**Search among crystals of space group P-3m1 for a given elastic constant C33**

I want to find which of the 12 crystals of space group P-3m1 reaches an elastic constant C33 of 325.4 GPa, within 10.0 GPa. To answer this I calculate one candidate at a time with PET-MAD-S 1.6+D3(BJ) in UPET. Earlier calculations give the volume per atom for each candidate, as follows.

```
candidate,volume per atom (Å³)
Mg3ZnI8,33.158
HfSnSe2S2,24.070
ZrSn3Se8,26.022
WMoO4,11.611
Rb4TiPtCl12,26.663
PtSn3S8,21.708
Ca2NF,15.307
YSc2N3,12.233
ZrSn3S8,22.957
Sc2GaN3,10.510
LiSbS2,20.051
YIn2N3,13.026
```

Earlier results for crystals of space group P-3m1 show that those with a larger volume per atom mostly have a lower elastic constant C33. This relation guides the choice among the candidates. First run: Rb4TiPtCl12, giving 28.6 GPa. Since the result is below the target, I picked a crystal with a smaller volume per atom: YIn2N3, at 13.026 Å³. It gives 329.7 GPa. That is within tolerance of the target, so this is the crystal the search was for.